Which thickness of a film with (110) faces yields the wanted band gap for GaAs (zinc blende)

Task: find the thickness of a film with (110) faces at which the band gap of GaAs (zinc blende) reaches 0.883 eV, within 0.030 eV. Calculations with WC in SIESTA answer this. Runs are possible only at 4, 8, 12.1 and 16.1 Å.

A first calculation at 8 Å returns 1.037 eV. Above target. A second run at 16.1 Å is needed to see the direction, and it gives 0.876 eV. This lies within the tolerance. Done in two runs.